Out of 14 vanadium vacancies, one with a defect formation energy of 5.50 eV is sought, within 0.60 eV. Each candidate is calculated in turn with PBEsol in VASP 6.6.1.

The table below gives the maximum shift of a host atom of every candidate, taken from earlier calculations.

| candidate | crystal structure | defect | max. shift of a host atom (Å) |
|---|---|---|---|
| K2V2MnO7 | P-42_1m | V vacancy, cell of 23 atoms | 2.2 |
| VCoSb | half-Heusler | V vacancy, cell of 23 atoms | 0.1 |
| TaVN2 | P-6 | V vacancy (site 2 of 3), cell of 35 atoms | 0.1 |
| VCu3Se4 | P-43m | V vacancy, cell of 31 atoms | 0.1 |
| VAlHN2 | P-6m2 | V vacancy, +2% biaxial strain in the (0001) plane, cell of 34 atoms | 0.5 |
| NbVC2 | P-6m2 | V vacancy, cell of 35 atoms | 0.2 |
| TiNb2VN4 | P-3m1 | V vacancy, cell of 31 atoms | 0.1 |
| YV2InO8 | I-4 | V vacancy (site 1 of 2), cell of 23 atoms | 0.5 |
| LiMgVO4 | Cmcm | V vacancy, cell of 27 atoms | 0.4 |
| TaV2 | cubic Laves | V vacancy, cell of 23 atoms | 0.2 |
| NbVO4 | P-42_1m | V vacancy, cell of 23 atoms | 0.3 |
| TiVO4 | Cmmm | V vacancy, cell of 23 atoms | 0.2 |
| HfTiV2O8 | Cmm2 | V vacancy (site 2 of 2), cell of 23 atoms | 0.8 |
| VCr2O4 | spinel | V vacancy, cell of 27 atoms | 0.1 |

Previous results for vanadium vacancies suggest a link: a larger maximum shift of a host atom mostly comes with a higher defect formation energy. The choice of candidates follows this.

The search starts with the V vacancy in HfTiV2O8, which gives 6.56 eV. That is too high, so the next candidate has a smaller maximum shift of a host atom: the V vacancy in VAlHN2, with 0.5 Å. It gives 6.18 eV. The value lies above the target, so the next candidate needs a smaller maximum shift of a host atom. The V vacancy in LiMgVO4, with 0.4 Å, gives 16.13 eV. The rule of thumb fails for the V vacancy in LiMgVO4, whose result moved away from the target. The maximum shift of a host atom is only part of the picture. The search goes on. Since the value is too high, the V vacancy in TaVN2 is chosen next for its smaller maximum shift of a host atom, 0.1 Å. It gives 5.30 eV. This is the crystal the search was aiming for.